The question is which of 11 crystals that contain strontium has an effective hole mass within 0.09 mₑ of 0.38 mₑ. Calculations with PBEsol in Quantum ESPRESSO 7.5 are made for one candidate after another. Earlier calculations give the band gap of every candidate. These values are collected in the table below.

| candidate | band gap (eV) |
|---|---|
| SrTiO3 (I4/m) | 2.953 |
| Sr3AsBr3 (Pm-3m) | 1.376 |
| Sr2TiO4 (I4/mmm) | 2.004 |
| Sr3PbS4 (Pm-3m) | 1.338 |
| Sr4As2O (I4/mmm) | 1.083 |
| SrTiBi2O6 (R32) | 0.713 |
| Sr2H2BrCl (P4mm) | 3.667 |
| Ba3SrO8 (Immm) | 2.269 |
| SrZnSO (Cmcm) | 2.312 |
| BaSrO4 (P4/mmm) | 2.387 |
| SrLa2P2Cl2 (Cc) | 1.028 |

Among crystals that contain strontium, a larger band gap mostly goes with a larger effective hole mass, as earlier results show. The search uses this to choose the next candidate.

Beginning with Sr2H2BrCl, the calculated effective hole mass is 0.79 mₑ. The result is above the target. The next candidate, SrTiO3, has a smaller band gap of 2.953 eV and gives 2.22 mₑ. The result for SrTiO3 runs against the expected trend. Thus the band gap is not the only factor. Since the result is too high, Sr3PbS4 is chosen next for its smaller band gap of 1.338 eV. It yields 0.14 mₑ. Line through the last two results: band gap ≈ 1.524 eV. Nearest candidate left is Sr3AsBr3 at 1.376 eV. It gives 0.34 mₑ. Sr3AsBr3 meets the target of 0.38 mₑ with 0.34 mₑ. The search ends after four runs.